Reaching a set mean nearest-neighbour distance in Cd2TeSe (Cm) by changing the biaxial strain in the (001) plane

For Cd2TeSe (Cm), which biaxial strain in the (001) plane brings the mean nearest-neighbour distance to 2.681 Å, within 0.002 Å? We calculate it with PBEsol, using VASP 6.6.1. Any run has to use one of -2, -1, 0, +1 and +2 %. Settings in between are not available.

The first run, at 0 %, gives 2.694 Å.
So far the result is too high. The physics helps here: stretching a crystal usually moves its atoms apart. Following that, we run −2 % and obtain 2.675 Å.
Fit a straight line to the last two results and the target lands at roughly −1.4 %. At −1 %, the nearest setting, we get 2.685 Å.
The target 2.681 Å falls between the results for −2 % and −1 %, which sit next to each other in the list of settings. Both miss the tolerance. The best we can do is −1 %, with 2.685 Å. Interpolating linearly, the target would be hit at about −1.4 %.